To find the biaxial strain in the (0001) plane that brings the band gap of CsIO3 (R3m) to 3.72 eV (tolerance 0.01 eV), we ran a series of mBJ calculations in VASP 6.6.1. All calculations were performed on structures relaxed beforehand with r2SCAN. Only the settings -2.4, -1.6, -0.8 and 0 % are accessible in the present set of runs.

Starting from 0 %, we obtain 3.96 eV. −1.6 % was tried next, because the first run, made at the end of the range of settings, gave a value that was too high and left candidates on one side only. It gave 3.80 eV. A straight line through the last two runs reaches the target at about −2.40 %. The nearest available setting, −2.4 %, gives 3.72 eV. No further settings were tried, as this value falls within the tolerance. The search thus required three runs.